The aim here is to find the biaxial strain in the (001) plane that gives AlGa3O6 (Cm) a volume per atom of 10.49 Å³ within 0.01 Å³. All calculations were done with SevenNet-l3i5 in SevenNet 0.13.0. Only -1.5, -1, -0.5 and 0 % can be used as settings.

The first run, at 0 %, gives 10.56 Å³.
At this point the result was too high. It is known that stretching a crystal usually gives it more volume, so the next run used −0.5 % and gave 10.49 Å³.
The value is within the tolerance, so the search was complete after two runs.